### Volume per atom of KF (zinc blende) as a function of pressure

Runs with r2SCAN in the unnamed code are used to find the pressure at which KF (zinc blende) reaches a volume per atom of 14.8 Å³. A deviation of up to 0.4 Å³ is accepted. The settings available for runs are -2, -1, 0, 1.8, 4.2, 9, 18, 30, 45 and 60 GPa, and no others.

The first run, at 0 GPa, gives 25.3 Å³. The value so far is too high. We know that pressure lowers the volume per atom. This points to 1.8 GPa as the next setting. It gives 23.7 Å³. The last two runs, joined by a straight line, hit the target near 11.8 GPa. The closest available setting is 9 GPa, which gives 20.2 Å³. Drawing a straight line through the last two results gives about 20.1 GPa. The nearest setting we can use is 18 GPa. There the value is 17.9 Å³. A straight line through the two latest points suggests 30.1 GPa. Running at 30 GPa, as close as the settings allow, gives 16.1 Å³. By a linear estimate, the target lies at about 38.7 GPa. The next run is at 45 GPa, the nearest available setting. It yields 14.7 Å³. This is close enough to the target of 14.8 Å³. The search is complete.